### Locating a prescribed minimum direct gap within a set of crystals that contain gallium

Which of 12 crystals that contain gallium has a minimum direct gap of 2.99 eV, within 0.10 eV? Calculations with HSE12s in VASP 6.6.1 are run for one candidate at a time. The atomic positions and cell shapes had been optimised with r2SCAN in advance. The mean atomic mass is already known for every candidate. The table below lists it.

```
candidate          mean atomic mass (u)
AlGaIn2N4 (P3m1)                     48
GaAgTe2 (I-42d)                     108
AlGaSbAs (R3m)                       73
Y2AlGaN4 (P3m1)                      41
Ga2In2AsP3 (R3m)                     67
GaInAsN (Pmc2_1)                     68
Ga3AsP2 (Imm2)                       58
GaP (zinc blende)                    50
AlGaSe5 (I-4)                        70
La2AlGaO6 (R-3)                      47
Sc2AlGaN4 (P3m1)                     30
Ga4SbAs3 (Amm2)                      78
```

For crystals that contain gallium, the minimum direct gap has mostly decreased as the mean atomic mass increased in earlier results. The choice of the next candidate follows this pattern. The search starts with Ga4SbAs3, which gives 0.66 eV. This result is too low. A crystal with a lower mean atomic mass is taken next. This is GaP, with a mean atomic mass of 50 u, and it gives 2.92 eV. This is the crystal that was looked for. No further candidate needs to be examined.